The aim was to find the strain along [110] under uniaxial stress for which the mean nearest-neighbour distance of Hf3Ge2 (P4/mbm) equals 2.7067 Å to within 0.0010 Å. To this end, PET-MAD-S 1.6 calculations were run with UPET. No runs can be carried out except at 0, +1.2, +2.4 and +3.6 %.

The starting point was 0 %, for which 2.6984 Å was found. So far the result is too low. It is known that stretching a crystal usually moves its atoms apart. Accordingly, +2.4 % is chosen as the next setting, and 2.7168 Å is obtained. According to a straight line through the last two runs, the target lies at about +1.1 %. The closest setting available, +1.2 %, gave 2.7073 Å. This lies within the tolerance, and the search is ended.